Using VASP 6.6.1 with PBE, we determined which pressure brings the change in volume per atom of SiGe2Pb (P3m1) to −7.49 %, allowing a deviation of 0.30 %. Runs are available at 1.5, 3, 4.5 and 6 GPa and at no other settings.

Starting at 1.5 GPa, we obtain −2.85 %. Since the first run was made at an extreme setting and the value obtained was too high, the remaining settings all lie on one side. Of these, 3 GPa is the next, and it gives −5.31 %. A straight line through the last two runs reaches the target at about 4.3 GPa. The nearest available setting is 4.5 GPa, which gives −7.45 %. With the target of −7.49 % now matched within the tolerance, the search ends after three runs.